## Searching crystals that contain antimony for a crystal with a given estimated Vickers hardness

For 11 crystals that contain antimony, the estimated Vickers hardness is calculated with LDA in CP2K, candidate by candidate, until one reaches 3.3 GPa within 0.1 GPa. The table below collects the mean nearest-neighbour distance of all candidates, as obtained in earlier calculations.

```
candidate    structure  mean nearest-neighbour distance (Å)
Ga3InSb3As          Cm                                 2.56
Al2SbAs         Pmn2_1                                 2.49
AlGa2InSb4          Pm                                 2.64
B4Sb3As          P-43m                                 2.15
Al2Ga2SbP3          Pm                                 2.38
GaSb          wurtzite                                 2.62
InSb          wurtzite                                 2.80
AlSb          wurtzite                                 2.64
Al2Ga2Sb3As        R3m                                 2.56
In4Sb3P           Pmm2                                 2.67
InAlSb2           P3m1                                 2.68
```

Earlier results for crystals that contain antimony show that those with a larger mean nearest-neighbour distance mostly have a lower estimated Vickers hardness. The search uses this to choose the next candidate.

Calculation of Al2Ga2SbP3 comes first and gives 7.0 GPa. With the value too high, Ga3InSb3As follows, with a larger mean nearest-neighbour distance of 2.56 Å. It yields 4.8 GPa. The linear estimate from the last two results is a mean nearest-neighbour distance of about 2.68 Å. The closest remaining candidate is InAlSb2, with 2.68 Å. It gives 4.0 GPa. Linear estimate from the last two results: a mean nearest-neighbour distance of about 2.79 Å. Nearest candidate left: InSb, with 2.80 Å, giving 3.3 GPa. The value meets the target 3.3 GPa within the tolerance, so this crystal is the result of the search.